The task is to find the strain along [0001] under uniaxial stress that gives Sc2AlGaO6 (P-6m2) a band gap of 3.104 eV. The result may differ from the target by 0.009 eV. Each run uses PBEsol in Quantum ESPRESSO 7.5. Calculations are available only at -1.6, -0.8, 0, +0.8 and +1.6 %.

At 0 %, the first run gives 3.194 eV. This is too high. With one run, the right direction is unknown. The second run uses -1.6 %. Its result is 3.275 eV. By a linear estimate, the target lies at about +1.78 %. We take the nearest available setting, +1.6 %. The result is 3.104 eV. That meets the target of 3.104 eV. No further runs are needed.